Which of the films that contain sodium has the wanted electron affinity?

Using PBEsol in the unnamed code, I calculate the electron affinity of one candidate at a time until one of 8 films that contain sodium reaches 1.396 eV, within 0.090 eV.

For each candidate, the band gap is known from earlier calculations and is given here.

\begin{tabular}{lrrr}
\hline
candidate & crystal structure & film & band gap (eV) \\
\hline
NaHO(010) & P2\_1/m & 6.7 Å & 2.723 \\
Na2PS3(110) & C2/m & 16.7 Å & 2.750 \\
Na2In3AgS6(010) & C2/m & 5.7 Å & 0.544 \\
NaLi9O5(311) & – & 14 Å, Na at the surface & 1.569 \\
NaBiS2(11-20) & R-3m & 6.1 Å & 0.508 \\
ThNa2F6(10-10) & P-62m & 20.7 Å & 6.546 \\
NaCdSb(010) & Pnma & 11.8 Å & 0.242 \\
Na3LiAgBr2Cl3(100) & Imm2 & 7.9 Å & 2.405 \\
\hline
\end{tabular}

Earlier results on films that contain sodium link a larger band gap to a smaller electron affinity in most cases, and I rely on that when picking candidates.

I begin the search with Na2PS3(110) and obtain an electron affinity of 2.222 eV. That is too high, so I turn to a crystal with a larger band gap: ThNa2F6(10-10), whose band gap is 6.546 eV. It gives 1.326 eV. This is the crystal I was looking for, so the search ends here.